## Biaxial strain in the (100) plane as a handle on the strain normal to the plane of ZnNi2PdSb4 (P2/m)

The question here is which biaxial strain in the (100) plane brings the strain normal to the plane of ZnNi2PdSb4 (P2/m) to 1.581 %, with a tolerance of 0.300 %. The runs were done with MACE-MPA-0 in MACE 0.3.16. We can run the calculations at -3, -1.5, +1.5 and +3 %, and at no other settings.

At +1.5 %, the first result is −1.183 %. The current result is too low. We know that a crystal that is stretched in a plane usually gets thinner across it, so we move to −1.5 %, and the value there is 1.463 %. The result lies within the tolerance, and the search is done after two runs.